I want the strain along [001] under uniaxial stress that brings the band gap of LaGaO3 (Imma) to 3.112 eV, within 0.007 eV, and I find it through PBE+D3 calculations in CP2K. Runs are possible at -1.5, -0.75, 0, +0.75 and +1.5 %, and at no settings outside this list.

My first run is at 0 % and gives 3.141 eV. The value is above the target. With a single run I cannot tell which direction lowers it, so I try -1.5 % next and get 3.208 eV.

A linear estimate from the last two runs puts the target near +0.65 %, so I run at +0.75 %, the closest setting available. It gives 3.108 eV. The run at +0.75 % meets the target of 3.112 eV with 3.108 eV, after three runs in total.